Among 11 crystals of space group I4/mmm that contain sulfur, we look for a density of 7.9 g/cm³, allowing 0.2 g/cm³. Candidates are calculated one after another with PET-MAD-S 1.6 in UPET.

The mean atomic mass is already known for each candidate and is listed below.

```
candidate   mean atomic mass (u)
Pb5Te4S                    157.8
Zn2SnS3                     57.6
Pb3Te2S                    151.5
Ta2S5                       74.6
ZnBe3Se2S2                  39.3
Ba2ZrS4                     70.6
V2S5                        37.5
Cd3Te2S                    104.1
Cd3SeS2                     80.1
Ba2HfS4                     83.1
Mg3ZnSe2S2                  45.0
```

Since earlier results for crystals of space group I4/mmm that contain sulfur mostly pair a higher mean atomic mass with a higher density, we choose candidates accordingly. We start with Ta2S5, which gives 3.7 g/cm³. The value is too low, and Pb5Te4S, having a higher mean atomic mass of 157.8 u, is therefore examined. It gives 7.8 g/cm³. The search ends here, since this crystal is the one that matches 7.9 g/cm³.